# Finding the pressure at which Ti4Co7Ge6 (Im-3m) reaches a target density

To find the pressure that brings the density of Ti4Co7Ge6 (Im-3m) to 8.048 g/cm³ (tolerance 0.010 g/cm³), we ran a series of r2SCAN calculations in the unnamed plane-wave code. Only the settings 0, 1.5, 3, 4.5 and 6 GPa are accessible in the present set of runs.

The first run, at 0 GPa, gives 7.894 g/cm³.

At this stage the result was too low. It is known that pressure raises the density, so 1.5 GPa was chosen next, giving 7.956 g/cm³.

Moving further in the same direction, to 3 GPa, yields 8.015 g/cm³.

The linear estimate from the last two runs is about 3.8 GPa. Choosing the nearest setting, 4.5 GPa, gives 8.074 g/cm³.

No setting reached the target of 8.048 g/cm³. The neighbouring settings 3 GPa and 4.5 GPa bracket it, but neither result lies within the tolerance. The closest is 4.5 GPa, with 8.074 g/cm³, and linear interpolation between the two results places the target at about 3.8 GPa.